For WMoTe2Se2 (P3m1), we look for the biaxial strain in the (0001) plane at which the effective hole mass comes to 1.15 mₑ within 0.01 mₑ. All runs use PBE+rVV10L and are done in VASP 6.6.1. The crystal structures were relaxed beforehand with PBE+D3(BJ). Runs can be done at -1.5, -1, -0.5 and 0 %, but not at any setting in between or beyond.

The search begins at 0 %, with a result of 1.03 mₑ.

The value from the first run, taken at one end of the settings, is too low. Settings on one side are all that is left to try. Next comes -1 %, giving 1.15 mₑ. That is close enough to the target of 1.15 mₑ, so the search ends after two runs.